**Searching over the biaxial strain in the (001) plane for a chosen volume per atom of Ca2Cr2O5 (Pbam)**

The question is at which biaxial strain in the (001) plane the volume per atom of Ca2Cr2O5 (Pbam) reaches 11.95 Å³, within 0.03 Å³. I answered it with calculations using PET-OMat-S in UPET. As for the grid, it covers -2, -1, 0, +1 and +2 % and nothing in between, since no other settings could be run.

I began at 0 % and got 12.26 Å³. The value so far is too high. Since stretching a crystal usually gives it more volume, the next setting to try is -1 %, which gave 12.12 Å³. The last two results, joined by a straight line, hit the target at roughly -2.2 %. So next is -2 %, giving 11.97 Å³. That is within tolerance of the target, so the search stops here.

The full list of runs, kept in the order they were carried out, is below.

```
strain (%)  volume per atom (Å³)
0                          12.26
-1                         12.12
-2                         11.97
```